**Search over biaxial strain in the (001) plane for a chosen minimum direct gap of Ge2SeS (Pmc2_1)**

For Ge2SeS (Pmc2_1), the biaxial strain in the (001) plane giving a minimum direct gap of 1.49 eV, to within 0.02 eV, was sought through a series of calculations with r2SCAN in VASP. The crystal structures had been relaxed beforehand with rev-vdW-DF2. Only the settings -1.2, 0, +1.2 and +2.4 % were open to calculation.

The search began at 0 %, where the calculation gave 1.30 eV. The result fell short of the target, but one run alone did not indicate the direction. A second run at -1.2 % gave 1.12 eV. A linear estimate from the last two runs gave about +1.3 %, and the calculation was therefore made at +1.2 %, the nearest setting, yielding 1.49 eV. This met the tolerance, and the search stopped after three runs.